**Crystals that contain ruthenium screened by volume per atom**

We have 14 crystals that contain ruthenium to choose from. We want one with a volume per atom of 21.7 Å³, give or take 0.2 Å³. Each candidate is calculated in turn with AM05 in SIESTA 5.4.2. The mean atomic mass is already known for every candidate. Here it is:

| candidate | structure | mean atomic mass (u) |
|---|---|---|
| FeRu2Sn | Heusler | 94 |
| ScRu2 | P6_3/mmc | 82 |
| Ba2TaRuO6 | Fm-3m | 65 |
| Pd2RuBi3 | R-3c | 157 |
| TiTaRuW | F-43m | 128 |
| RuSi | P2_13 | 65 |
| BaRu2PbO6 | Imm2 | 64 |
| Pt4RuMoSi6 | Pm | 95 |
| Lu2CoRu5B4 | Cmmm | 80 |
| Ta3AlRu2 | P4/mmm | 129 |
| Fe2RuBiO6 | R3 | 52 |
| NiRu2 | P-3m1 | 87 |
| LiCuRu2O6 | R32 | 37 |
| RuS2 | Pa-3 | 55 |

Earlier results for crystals that contain ruthenium show that those with a higher mean atomic mass mostly have a larger volume per atom. We use this to guide the choice.

1. First candidate: RuS2. Its volume per atom is 14.6 Å³.
2. The result is too low. We move to a higher mean atomic mass and take Ta3AlRu2 (129 u). It gives 16.0 Å³.
3. This is too low, so we go to a crystal with a higher mean atomic mass. That is Pd2RuBi3, with 157 u. Its result is 21.8 Å³.

That is close enough to 21.7 Å³. This crystal is the one we wanted.